Locating the pressure that yields a desired lattice parameter a for Ta2O5 (C2/c)

We determine the pressure at which Ta2O5 (C2/c) attains a lattice parameter a of 12.634 Å to within 0.009 Å, using PBEsol in the unnamed code. The accessible settings are restricted to 0, 3, 6 and 9 GPa.

We start at 0 GPa and obtain 12.818 Å. 3 GPa is chosen next because the value is too high and pressure usually shortens the lattice parameters. This run gives 12.755 Å.

Linear estimation from the two latest runs gives about 8.8 GPa. The nearest available setting is 9 GPa, which returns 12.636 Å. The result is close enough to the target of 12.634 Å, so no further runs are needed.